### Search among crystals that contain lead for a target effective electron mass

Which of 13 crystals that contain lead has an effective electron mass of 2.319 mₑ, within 0.030 mₑ? Candidates are run in turn with GLLB-SC in GPAW 26.7.0. Relaxation of the structures had been done separately with PBEsol.

The band gap of each candidate is known from earlier calculations and is listed below.

| candidate | structure | band gap (eV) |
|---|---|---|
| Cd4Pb2Te3Se3 | P3m1 | 1.2 |
| GePb2Te2S | P3m1 | 1.0 |
| Pb3TeSeS | P3m1 | 1.0 |
| BaTi2PbO6 | Pmc2_1 | 3.6 |
| PbSb2O6 | P-31m | 3.4 |
| ZrPbSeO2 | P4/mmm | 1.9 |
| CdGePbTe4 | I-4 | 0.6 |
| CdPb3F8 | Pm-3m | 6.8 |
| HgPb5Te5S | Cm | 1.3 |
| Cd3PbTe2Se2 | Cm | 1.6 |
| SnPb2TeSe2 | I4mm | 0.5 |
| Li8PbO6 | R-3 | 4.7 |
| Si4GePbN8 | F-43m | 3.1 |

Earlier results for crystals that contain lead show that those with a larger band gap mostly have a larger effective electron mass. This guides the choice of candidates.

The first candidate is SnPb2TeSe2. Its effective electron mass comes out as 0.308 mₑ. Since the result is below target, CdPb3F8 is chosen for its larger band gap of 6.8 eV. It gives 2.323 mₑ. This is the crystal that was looked for, and the search ends.